**Finding the pressure that gives ZnCu (CsCl type) a chosen mean nearest-neighbour distance**

My aim was to find the pressure for which the mean nearest-neighbour distance of ZnCu (CsCl type) comes to 2.50 Å with an accuracy of 0.01 Å. I did this with PBE in Quantum ESPRESSO. I could only run the calculations at 0, 2.5, 5, 7.5 and 10 GPa.

I began with a run at 2.5 GPa, which gave 2.55 Å.

The value so far was too high. Since pressure usually brings the atoms closer together, I moved to 5 GPa, which gave 2.53 Å.

To go further in the same direction, I ran 10 GPa next and obtained 2.50 Å.

Because this result is within the tolerance of the target, I did not need any further runs.